LiFeP (P4/nmm): the strain along [110] under uniaxial stress required for a given volume per atom

The question was at which strain along [110] under uniaxial stress the volume per atom of LiFeP (P4/nmm) reaches 13.36 Å³, within 0.02 Å³. It was answered by calculations with PBEsol in GPAW 26.7.0. The settings at which runs are possible are limited to 0, +1.5, +3 and +4.5 %.

A value of 13.10 Å³ was obtained from the first run, at 0 %. The run so far gave a value that is too low, and stretching a crystal usually gives it more volume. This points towards +1.5 %, which was run next and gave 13.22 Å³. From a straight line through the last two runs, the target is expected at about +3.2 %. The closest available setting is +3 %, and it gave 13.35 Å³. This agrees with the target of 13.36 Å³ within the tolerance. In total, three runs were made.